Mean nearest-neighbour distance among crystals that contain niobium

Which of these 13 crystals that contain niobium reaches a mean nearest-neighbour distance of 1.9685 Å? A miss of up to 0.0300 Å is allowed. We compute the mean nearest-neighbour distance of one candidate after another, using PBEsol in VASP 6.6.1. We start from the mean atomic mass, which is known for all candidates:

| candidate | structure | mean atomic mass (u) |
|---|---|---|
| Nb2CrSi6 | C222 | 45 |
| NbAlO4 | P2/c | 31 |
| Ti2NbSi2Ge | P2/m | 53 |
| ZrNb3Si2Ge2 | Pmm2 | 71 |
| Li2NbSbO6 | R3 | 32 |
| KNbS3 | Amm2 | 46 |
| TiNb3C2N2 | R3m | 47 |
| NbVIr2O8 | Pmmm | 55 |
| Nb3MnSe6 | P6_322 | 81 |
| Ca2NbSnO6 | Pmm2 | 39 |
| Nb2O5 | Pbam | 38 |
| Nb6ZnNi | Pm-3 | 85 |
| Li2TaNbSe6 | R-3 | 76 |

Earlier work on crystals that contain niobium helps here. In those crystals, the mean nearest-neighbour distance mostly rises as the mean atomic mass rises. So we pick candidates accordingly.

1. The first candidate is Ti2NbSi2Ge. Its mean nearest-neighbour distance comes out at 2.5657 Å.
2. The result is above the target. We move to NbAlO4, with a lower mean atomic mass of 31 u. Its result is 1.8929 Å.
3. Drawing a straight line through the last two results suggests a mean atomic mass of about 33 u. Next is Li2NbSbO6, which comes nearest with 32 u. It returns 1.9780 Å.

So this crystal is the one sought. We stop here.